# Band gap of ZnO (wurtzite) as a function of share of Zn replaced by Mg

The target is a band gap of 2.115 eV for ZnO (wurtzite), with a tolerance of 0.100 eV. The setting varied is share of Zn replaced by Mg, and each point is calculated with optB88-vdW in SIESTA. Calculations are available only at 0, 16.7, 50, 83.3 and 100 %.

A first calculation at 83.3 % returns 2.928 eV.
The result is above the target. A run at 50 % shows which way to move, giving 2.137 eV.
That matches the target of 2.115 eV within the tolerance, and the search stops here.